This entry identifies which of 10 crystals that contain silicon has a band gap of 7.81 eV, within 0.30 eV. It calculates the band gap for one candidate at a time with G0W0@PBE in VASP. The crystal structures come from an earlier relaxation with a different method, r2SCAN. For every candidate, the mean atomic mass is already known and appears in the table.

\begin{tabular}{lr}
\hline
candidate & mean atomic mass (u) \\
\hline
K2SiF6 (Fm-3m) & 24.47 \\
Si6GeSn (Cm) & 44.98 \\
SiGeO4 (I-4) & 27.45 \\
Si5Sn (P2\_1/m) & 43.19 \\
NiSi3P4 (I-42m) & 33.36 \\
OsSi (P2\_13) & 109.16 \\
SiO2 (I-42d) & 20.03 \\
Si3Sn (C2/m) & 50.74 \\
YInSi2O7 (C2) & 33.81 \\
HfSiGePbO8 (P-1) & 51.20 \\
\hline
\end{tabular}

In earlier results for crystals that contain silicon, the band gap is mostly smaller when the mean atomic mass is higher. The candidates are chosen with this in mind.

A calculation for NiSi3P4, the first candidate, gives a band gap of 0.50 eV. That is too low, so the next candidate has a lower mean atomic mass: SiO2, with a mean atomic mass of 20.03 u. It gives 9.03 eV. The last two results, joined by a straight line, point to a mean atomic mass of about 21.94 u. K2SiF6 (24.47 u) lies nearest and gives 11.96 eV. Against the rule of thumb, K2SiF6 lands further from the target. The mean atomic mass is not all that counts. Since the value lies above the target, the search picks SiGeO4, whose mean atomic mass of 27.45 u is higher. It gives 7.99 eV. With this match, the search concludes after four runs.